## The density of crystals of four elements and a search for a chosen value

Which of 10 crystals of four elements has a density of 5.876 g/cm³, within 0.200 g/cm³? To find out, we calculate the density with PBE+D3(BJ) in the unnamed plane-wave code, one candidate at a time.

The table below gives the known mean atomic mass of each candidate.

| candidate | mean atomic mass (u) |
|---|---|
| WMoTe2Se2 (P3m1) | 115 |
| HfReSe2S2 (P3m1) | 98 |
| Re2W2Se5S3 (P3m1) | 103 |
| TaWSe2S2 (P-6m2) | 98 |
| GaIn3SeS3 (Pm) | 74 |
| NaGaTeSe (P-6m2) | 75 |
| Hf2Sn2Se7S (Cm) | 98 |
| W4Mo3SnS16 (P-6m2) | 69 |
| Sc2PBrCl2 (P2/m) | 45 |
| CdHgTeS (P3m1) | 118 |

Our choice was guided by earlier results for crystals of four elements, which show that those with a higher mean atomic mass mostly also have a higher density. First we calculate TaWSe2S2, which gives 8.421 g/cm³. This is too high, so we next take a crystal with a lower mean atomic mass: W4Mo3SnS16, whose mean atomic mass is 69 u. It gives 6.371 g/cm³. That is too high. The next candidate should have a lower mean atomic mass, so we choose Sc2PBrCl2, with 45 u, and obtain 2.755 g/cm³. After three runs, the search ends without a match. The results so far and the rule that guided the search indicate that the crystal we want should have a mean atomic mass between 45 u and 69 u. None of the candidates left untried falls in that range, however. The closest result came from W4Mo3SnS16, at 6.371 g/cm³.